**SiC (zinc blende): band gap against biaxial strain in the (111) plane**

We search for the biaxial strain in the (111) plane that brings the band gap of SiC (zinc blende) to 1.108 eV. The tolerance is 0.009 eV. All runs use PBEsol in VASP. We can run at 0, +1, +2 and +3 %. No other settings are possible.

First run: at +1 %, the value is 1.171 eV.

This lies above the target. A second run at 0 % should show which way to go. It yields 1.235 eV.

The last two runs, joined by a straight line, hit the target near +2.0 %. The closest available setting is +2 %, which gives 1.111 eV.

This is within the tolerance of the target, 1.108 eV. The search ends here, after three runs.

The runs appear below in the order in which they were carried out.

```
strain (%)  band gap (eV)
1                   1.171
0                   1.235
2                   1.111
```